Which pressure brings the volume per atom of Nb5CN4 (R-3m) to 10.35 Å³? We accept anything within 0.01 Å³. To find out, we run LDA in SIESTA 5.4.2. There are runs at 0, 3, 6 and 9 GPa. Those are the only settings we can use.

The first run is at 3 GPa. It gives 10.44 Å³. Right now we are too high. From physics, pressure lowers the volume per atom. So the next run should use 6 GPa. That run gives 10.35 Å³. This meets the target 10.35 Å³ within the tolerance. No more runs are needed.